### Biaxial strain in the (001) plane and the in-plane stress of Ir (fcc)

For Ir (fcc), the question is which biaxial strain in the (001) plane gives an in-plane stress of -21.27 GPa within 2.00 GPa. Each run is an optB88-vdW calculation in SIESTA 5.4.2. Calculations are available only at -3, -1.5, +1.5 and +3 %.

Starting at -1.5 %, the run gives -9.34 GPa.

The last result is too high. As more stretching needs more tensile stress, the next candidate is -3 %, whose run gives -20.37 GPa.

The result meets the target of -21.27 GPa within the tolerance. The search is complete.